Finding the biaxial strain in its plane that gives CdI2 (single layer) the wanted film height

This page tracks a search: what biaxial strain in its plane brings the film height of CdI2 (single layer) to 3.41 Å, to within 0.01 Å? The calculations use r2SCAN in VASP 6.6.1. The workflow accepts only -2, -1, 0, +1 and +2 % as settings, so the answer has to come from this list.

Starting at -1 %, we obtain 3.47 Å. Since the value is too high and one point gives no direction, we add a run at 0 %, which yields 3.44 Å.

From the last two runs, a linear estimate gives about +1.0 %. The nearest setting we can use is +1 %, and it gives 3.40 Å. The result falls within the tolerance, and we stop after three runs.